Using WC in SIESTA, the mean nearest-neighbour distance was calculated for one candidate at a time, to find which of 12 crystals of space group P-3m1 reaches 2.91 Å, within 0.04 Å. The candidates are listed below together with their mean atomic mass, which was already available.

| candidate | mean atomic mass (u) |
|---|---|
| Zr2TaN3 | 67.6 |
| Ti6CN5 | 30.8 |
| Pb3Te2S | 151.5 |
| Sn3Te2S | 107.2 |
| Ru5Mo | 100.2 |
| Cd3Te2S | 104.1 |
| Zr2RuN3 | 54.3 |
| Sr2CaSe3 | 75.4 |
| Li13Sn5 | 38.0 |
| In2Ag9Sn | 109.9 |
| Ge3Te2S | 84.2 |
| Sr3ZrTi2O9 | 39.6 |

Earlier data on crystals of space group P-3m1 point the way here. Those with a higher mean atomic mass mostly show a larger mean nearest-neighbour distance. The first candidate is Sr3ZrTi2O9, whose mean nearest-neighbour distance comes out at 2.12 Å. Since the value is too low, the next candidate should have a higher mean atomic mass. That is Sn3Te2S, at 107.2 u, and it yields 3.04 Å. The last two results, joined by a straight line, suggest a mean atomic mass of about 97.6 u. The nearest candidate still available is Ru5Mo at 100.2 u. It gives 2.66 Å. That is too low, so a crystal with a higher mean atomic mass comes next: Cd3Te2S, with a mean atomic mass of 104.1 u. It gives 2.88 Å. So this is the crystal we were after, and no further candidates need checking.